### Finding the biaxial strain in its plane that gives ZrTiPtS6 (single layer) a target band gap

I look for the biaxial strain in its plane at which the band gap of ZrTiPtS6 (single layer) comes to 1.344 eV, within 0.007 eV, using r2SCAN in VASP. I could only run the calculations at 0, +0.75, +1.5 and +3 %.

Starting at 0 %, I get 1.207 eV.

The first run uses the setting at one end of the range and gives a value that is too low. Only settings on one side remain, so +0.75 % comes next. It gives 1.246 eV.

A straight line through the last two runs reaches the target at about +2.63 %. The nearest available setting is +3 %, which gives 1.345 eV.

With this, the search is done. The result is within the tolerance, and it took three runs.